We want the pressure that brings the Fermi velocity of NbWMo (P3m1) to 8.209 ×10⁵ m/s, allowing 0.010 ×10⁵ m/s either way. Calculations with r2SCAN in GPAW 26.7.0 settle this. The settings we can compute are limited to 0, 2, 4 and 6 GPa.

The starting point is 2 GPa, with a result of 8.074 ×10⁵ m/s. That is too low, and one run does not tell us which way to go, so we try a second run at 4 GPa. It gives 8.146 ×10⁵ m/s. Drawing a straight line through the last two results puts the target at about 5.7 GPa. We run at 6 GPa, the closest setting available, and get 8.215 ×10⁵ m/s. This meets the target of 8.209 ×10⁵ m/s within the tolerance, so no further runs are needed.